Al2AsP (R3m): strain normal to the plane against biaxial strain in the (0001) plane

Question: at which biaxial strain in the (0001) plane does the strain normal to the plane of Al2AsP (R3m) reach -1.1 %, within 0.1 %? We answer this with r2SCAN calculations in GPAW. Runs can be done at -2.4, -1.2, +1.2 and +2.4 % and nowhere else. Any answer has to come from one of these settings.

The search begins at -1.2 %, with a result of 0.6 %.
So far the result is too high. From physics, a crystal that is stretched in a plane usually gets thinner across it. The next setting is chosen on the side this points to. +2.4 % gives -1.1 %.
This matches -1.1 % within the tolerance. No further runs are needed.